The goal is a lattice parameter a of 3.2048 Å, within 0.0030 Å, for MgZn4O5 (I-4m2). The setting to adjust is the pressure, and each run uses PET-OMat-S+D3(BJ) in UPET 0.3.1. For this exercise, the available settings are limited to 0, 2.5, 5 and 7.5 GPa.

At 0 GPa, the first run gives 3.2535 Å.

So far the result is too high, and it is known that pressure usually shortens the lattice parameters. The search therefore continues with 2.5 GPa and obtains 3.2349 Å.

A straight line through the last two runs reaches the target at about 6.5 GPa. The nearest available setting is 7.5 GPa, which gives 3.2028 Å.

With this, the result is within the tolerance and we stop after three runs.